The aim was to find the biaxial strain in the (100) plane at which the in-plane stress of Ce2TeS (P4/mmm) reached -1.42 GPa, within 0.10 GPa. This was determined by calculations with PBEsol in VASP. The available settings were limited to -1, -0.5, +0.5 and +1 %, and no runs were made at other values.

The search began at +0.5 %, where the calculation gave 0.65 GPa. It was known that more stretching needs more tensile stress. As the value was too high, -0.5 % was chosen next, and it gave -0.67 GPa. The straight line through the two most recent results crossed the target near -1.07 %. At -1 %, the nearest available setting, the result was -1.36 GPa. This met the tolerance, and the search stopped after three runs.

A record of all runs, kept in the order in which they were made, follows.

```
strain (%),in-plane stress (GPa)
0.5,0.65
-0.5,-0.67
-1,-1.36
```